Which of 11 crystals that contain nitrogen has a shear modulus of 135.0 GPa, within 4.0 GPa? We answer this by calculating one candidate at a time with SevenNet-l3i5 in SevenNet.

Earlier calculations already give the formation energy for every candidate. These values are collected in the following table.

| candidate | structure | formation energy (eV/atom) |
|---|---|---|
| B2SbN3 | Cmc2_1 | -0.37 |
| HfTiRu2N2 | Pm | -0.66 |
| Ti2GaN | R3m | -1.22 |
| Na3Ga2In3N6 | P-6 | 0.15 |
| MgZn3Si4N8 | R-3m | -0.50 |
| InPN2O | Cm | -0.51 |
| ZrHfTi2N4 | Pmmm | -1.71 |
| Hf2Ti2VN5 | Imm2 | -1.61 |
| Y3Sc2AlN6 | P2/m | -1.59 |
| Zr6HfTiN8 | P2/m | -1.72 |
| Ta2CrN3 | Immm | -0.73 |

For crystals that contain nitrogen, earlier results indicate that the shear modulus is mostly lower when the formation energy is higher. The next candidate is chosen with this in mind.

We begin with Na3Ga2In3N6. Result: 31.2 GPa. Too low. The next candidate should have a lower formation energy, so we take ZrHfTi2N4, whose formation energy is -1.71 eV/atom. Result: 135.6 GPa. This value matches the target of 135.0 GPa, so the crystal is the one sought, and we stop here.